The task is to find the biaxial strain in the (100) plane at which Si5Ge3Sn4 (Cm) has a density of 4.313 g/cm³, within 0.009 g/cm³. The calculations use PBEsol in VASP. Results can be obtained at 0, +1, +2 and +3 % only.

A first calculation at 0 % yields 4.333 g/cm³. So far the value is too high. It is known that stretching a crystal usually lowers its density. This points to +1 % as the next setting. The result is 4.289 g/cm³. The search ends without a match. Between the neighbouring settings 0 % and +1 %, the results bracket 4.313 g/cm³. Neither is close enough. The best is 0 %, with 4.333 g/cm³. A straight line puts the target at about +0.5 %.